**Screening films that contain nitrogen for a chosen band gap**

We search 9 films that contain nitrogen for one with a band gap of 1.938 eV, within 0.100 eV. Each candidate is calculated separately with PBEsol in VASP. The table lists the mean nearest-neighbour distance of each candidate from earlier calculations.

```
candidate       crystal structure   film  mean nearest-neighbour distance (Å)
Ti2CN(010)                   Pmmn  6.4 Å                                2.072
ScGaN2(11-20)                P3m1  6.7 Å                                1.927
TaNbCN(11-20)                R-3m  4.7 Å                                2.138
AlB2N3(11-20)                P3m1  6.9 Å                                1.562
Al5GaN6(10-10)               P31m  9.4 Å                                1.849
Sc2AlN3(001)                 Immm  9.2 Å                                2.051
Hf4N3(100)                 I4/mmm  9.0 Å                                2.181
CrN(110)                rock salt  4.3 Å                                1.981
TaNO(110)                    C2/m  7.4 Å                                1.897
```

Earlier results show a trend for films that contain nitrogen. A larger mean nearest-neighbour distance usually comes with a smaller band gap. We choose candidates with this in mind.

First candidate: CrN(110), with 0.000 eV.

That falls short. A smaller mean nearest-neighbour distance should help, so we take AlB2N3(11-20) with 1.562 Å. It yields 1.890 eV.

This is the crystal we wanted. We stop here.